Among 8 crystals of three elements, we look for one that reaches an elastic constant C44 of 12.6 GPa, within 0.6 GPa, calculating each candidate with PBE+D3(BJ) in VASP.

The table below lists the volume per atom of every candidate, taken from earlier calculations.

| candidate | volume per atom (Å³) |
|---|---|
| HfSeS (P-3m1) | 22.8 |
| HfSiO (P4/nmm) | 12.8 |
| HfTeS (P6_3mc) | 25.1 |
| InSbSe3 (R3m) | 25.7 |
| Sc2Zn2S5 (P-3m1) | 18.5 |
| CdPbI4 (R-3m) | 38.4 |
| Re2Se3S (P3m1) | 18.4 |
| SnPbBr6 (R3) | 34.1 |

The choice follows a trend from earlier results for crystals of three elements: those with a larger volume per atom mostly have a lower elastic constant C44. Starting with HfTeS, we find an elastic constant C44 of 9.2 GPa. The result lies below the target. We therefore turn to HfSeS, whose volume per atom of 22.8 Å³ is smaller, and obtain 13.0 GPa. This crystal is therefore the one the search looks for.